I am looking for the biaxial strain in the (11-20) plane at which the strain normal to the plane of SiC (wurtzite) comes to -0.399 % (within 0.050 %), using r2SCAN+D4 in VASP. For this question I am limited to the settings -1.6, -0.8, +0.8 and +1.6 %, and I cannot place runs between them.

At -0.8 % I get 0.246 %. The value so far was too high. Since a crystal that is stretched in a plane usually gets thinner across it, I moved to +0.8 %, on the side this points to, and obtained -0.218 %. Fitting a line to the last two runs puts the target at about +1.42 %, so I went to +1.6 % as the nearest setting. It gives -0.412 %. This meets the target within the tolerance, so I concluded the search after three runs.